The aim is to find the share of I replaced by Te at which CdHgI4 (P-4m2) has a maximum gap near the Fermi level of 1.218 eV, within 0.070 eV. Method: PBEsol+D3(BJ) in VASP. Before these calculations, each structure was relaxed with PBE+D3(BJ). Runs are possible only at the following settings: 0, 6.25, 12.5 and 25 %.

First run: 12.5 %, result 0.662 eV.

The result is too low, and a single run cannot tell which way to move. At 6.25 % it is 0.998 eV.

The last two results, joined by a straight line, hit the target at about 2.2 %. A run at 0 %, the nearest setting, gives 1.361 eV.

The search ends without a match. The target of 1.218 eV falls between the results for 0 % and 6.25 %, which are adjacent settings, and both miss the tolerance. 0 % comes closest at 1.361 eV. Linear interpolation puts the target near 2.5 %.